Setting the thickness of a film with (11-20) faces so that CdO (wurtzite) has the required electron affinity

Problem: at which thickness of a film with (11-20) faces does the electron affinity of CdO (wurtzite) reach 5.206 eV, to within 0.020 eV? This is answered by calculations with PBEsol+D3 in SIESTA 5.4.2. We may carry out runs at 3.6, 5.4, 7.2 and 9.1 Å and at no intermediate or additional settings.

Run 1 at 3.6 Å: 4.820 eV. Since the first run was already at an end of the range and came out too low, all remaining settings lie on one side. 5.4 Å is next and gives 4.896 eV.

Right direction, but not far enough. The next run, at 9.1 Å, gives 5.279 eV. With the target between the values at 5.4 Å and 9.1 Å, we take 7.2 Å and find 5.214 eV. This is within the tolerance of the target, so the search ends here.